Search for the pressure that gives Au (fcc) a target volume per atom

The question is at which pressure the volume per atom of Au (fcc) reaches 17.10 Å³, within 0.05 Å³. Calculations with vdW-DF-cx in SIESTA answer it. Only the settings 0, 3, 6 and 12 GPa are available for runs.

The first setting is 0 GPa. It yields 17.52 Å³.

Status: the value is too high. Known relation: pressure lowers the volume per atom. Next setting: 3 GPa. Result: 17.21 Å³.

The target is still ahead in the same direction. The run at 6 GPa gives 16.94 Å³.

The search ends without a match. The target, 17.10 Å³, falls between the results for 3 GPa and 6 GPa. These two settings are adjacent. Neither lies within the tolerance. The best result is 17.21 Å³, obtained with 3 GPa. Interpolating linearly gives about 4.2 GPa.